At what strain along a shortest lattice vector under uniaxial stress does the ionisation energy of GeSnO4 (single layer) reach 9.820 eV, to within 0.009 eV? We answer this with calculations using HSE06 in VASP. It should be borne in mind that the atomic positions and cell shapes come from a prior relaxation with PBEsol. It should be borne in mind that the computations are limited to -1.6, -0.8, 0, +0.8 and +1.6 %.

The first run, at +1.6 %, gives 9.642 eV.

With the first run made at a limit of the range and its value too low, settings on only one side are left for consideration. 0 % is selected next. The result is 9.732 eV.

A straight line through the last two runs reaches the target at about -1.56 %. The nearest available setting is -1.6 %, which gives 9.825 eV.

This lies within the tolerance, so we are finished after three runs.